## Which of the crystals that contain yttrium has the wanted formation energy

The task is to find, among 13 crystals that contain yttrium, one whose formation energy is −1.32 eV/atom, within 0.09 eV/atom. I calculate candidates one by one with PBEsol in GPAW. Here is the mean nearest-neighbour distance for each candidate, as known from earlier calculations.

| candidate | mean nearest-neighbour distance (Å) |
|---|---|
| Y2MgNiAu (Cmmm) | 2.799 |
| YAlPb (Cmcm) | 3.014 |
| Y3Ge2F (P-4m2) | 2.597 |
| La5YO9 (R3) | 2.354 |
| YScIn2N4 (Imma) | 2.308 |
| YNi (CsCl type) | 2.886 |
| YPd3Ge (P4mm) | 2.505 |
| Rb2NaYCl6 (Fm-3m) | 2.828 |
| LuYCl5F (I4mm) | 2.404 |
| Y3Si2Br (P-3m1) | 2.842 |
| YInN2 (P4/mmm) | 2.381 |
| YScN2 (C2) | 2.273 |
| Y6Tl2SiC (Fm-3m) | 2.670 |

Earlier results for crystals that contain yttrium show that those with a larger mean nearest-neighbour distance mostly have a higher formation energy, and I use that to guide the choice.

The first candidate is Y3Si2Br, with a formation energy of −0.98 eV/atom.

That is too high, so I take a crystal with a smaller mean nearest-neighbour distance next: Y2MgNiAu, whose mean nearest-neighbour distance is 2.799 Å. It gives −0.58 eV/atom.

The value for Y2MgNiAu moves away from the target, which shows that the mean nearest-neighbour distance is not the whole story. Since the result lies above the target, I pick Y3Ge2F, whose mean nearest-neighbour distance is smaller at 2.597 Å. It gives −1.29 eV/atom.

This lies within the tolerance, so the search ends with this crystal after three runs.